The objective was an ionisation energy of 6.07 eV, within 0.03 eV, from one of 11 films that contain zinc. Candidates were calculated one after another in SIESTA 5.4.2 with LDA. The structures were not relaxed in these runs. They had been relaxed earlier with PBEsol. Previously calculated band gaps of the candidates are listed below.

```
candidate         crystal structure    film  band gap (eV)
ZnCdO2(11-20)                  P3m1   8.4 Å           0.85
Zn2SeS(11-20)                   R3m   3.9 Å           3.09
Zn4CdTe5(11-20)                 R3m   4.3 Å           2.53
Mg5ZnO6(010)                   Cmmm   6.3 Å           2.63
ZnSiN2(010)                  Pna2_1   9.4 Å           2.74
MgZnCd2O4(11-20)               P3m1   6.8 Å           1.03
ZnCdSeS(11-20)                 P3m1   6.0 Å           2.23
TiZnO3(0001)                    R-3  13.8 Å           3.12
Zn3BeSeS3(11-20)                R3m   7.5 Å           2.90
ScZnGaO4(11-20)                 R3m   6.5 Å           2.78
ZnHgS2(11-20)                  P3m1   7.9 Å           1.77
```

Previous results for films that contain zinc had shown that a larger band gap was mostly accompanied by a higher ionisation energy, and the next pick was based on this.

The first candidate was ScZnGaO4(11-20), with an ionisation energy of 6.38 eV. To bring the value down, a smaller band gap was needed. ZnCdSeS(11-20), at 2.23 eV, was calculated and returned 6.04 eV. This crystal fulfilled the target, 6.07 eV, and the search ended after two runs.